## CrTeC (Pmn2_1): biaxial strain in the (010) plane required for a given density of states near the Fermi level

Calculations with PBE in GPAW are used to find the biaxial strain in the (010) plane at which the density of states near the Fermi level of CrTeC (Pmn2_1) equals 0.408 states/eV per atom to within 0.005 states/eV per atom. Only -2, -1, 0, +1 and +2 % are available as settings for the runs.

Run 1 at 0 %: 0.342 states/eV per atom. Since the value is too low and one run does not show the trend, the next run is at −1 %. Result: 0.371 states/eV per atom. By a linear estimate the target lies at about −2.3 %. The nearest setting, −2 %, is run next and gives 0.408 states/eV per atom. The search ends here, since the result is close enough to the target. Total: three runs.